The maximum zone-centre phonon frequency without LO shift of 12 crystals that contain antimony is calculated one candidate at a time, with MACE-MPA-0 in MACE 0.3.16, until one comes within 20.00 cm⁻¹ of 171.59 cm⁻¹. The mean atomic mass of each candidate is already known and is listed below.

| candidate | structure | mean atomic mass (u) |
|---|---|---|
| AlGa2SbAs2N2 | P3m1 | 58.3 |
| HoScSb2 | R-3m | 113.4 |
| BaCa2Sb2 | Cmc2_1 | 92.2 |
| Al5BSb6 | P3m1 | 73.0 |
| ScPdSb | half-Heusler | 91.0 |
| Ag8SbAs3 | Amm2 | 100.8 |
| NbCdSb2 | P3m1 | 112.2 |
| Al2GaSb3 | I-4m2 | 81.5 |
| Ge2BiSb3S8 | C222 | 69.7 |
| Ti2AgSbO6 | R3 | 42.1 |
| Al2BiSb | R3m | 96.2 |
| Ga2In3Sb4As | R3m | 104.6 |

In selecting candidates, use was made of the observation that crystals that contain antimony with a higher mean atomic mass mostly have a lower maximum zone-centre phonon frequency without LO shift, according to earlier results.

The first calculation, for Ga2In3Sb4As, yields a maximum zone-centre phonon frequency without LO shift of 222.97 cm⁻¹.

The result lies above the target, so NbCdSb2, whose mean atomic mass is higher at 112.2 u, is calculated next. It yields 166.64 cm⁻¹.

As the result lies within the tolerance, the search ended with this crystal.